Search among crystals of four elements by band gap

Calculations with PBE in FLEUR MaX-R8.1 are made, candidate by candidate, to find which of 9 crystals of four elements reaches a band gap of 0.91 eV within 0.10 eV. The calculations were performed on structures relaxed in advance with PBEsol. Values of mean atomic mass, already known, are tabulated for the candidates below.

| candidate | structure | mean atomic mass (u) |
|---|---|---|
| MgHg3Te3Se | P4/mmm | 135.98 |
| BaBiClO2 | Cmcm | 82.75 |
| Sr2TiSnO6 | Fm-3m | 43.78 |
| NiPdIr2Ge4 | Pm | 105.01 |
| YSc4In3N8 | Pm | 45.33 |
| LiGaSeS | P2/m | 46.92 |
| Sc2AlGaO6 | P-6m2 | 28.26 |
| NbRuCN | P-6m2 | 55.00 |
| Al2GaAsP2 | I-4m2 | 43.43 |

A trend is known from earlier results for crystals of four elements: a higher mean atomic mass mostly goes with a smaller band gap. It is applied here to guide the choice. For YSc4In3N8, the first candidate, a band gap of 1.20 eV is obtained. As the last value lies above the target, NbRuCN, with a higher mean atomic mass of 55.00 u, follows. It yields 0.00 eV. A linear estimate from the last two results places the target at a mean atomic mass near 47.67 u. The closest remaining candidate is LiGaSeS, at 46.92 u, which yields 0.86 eV. The target of 0.91 eV is met, so this is the crystal that was looked for.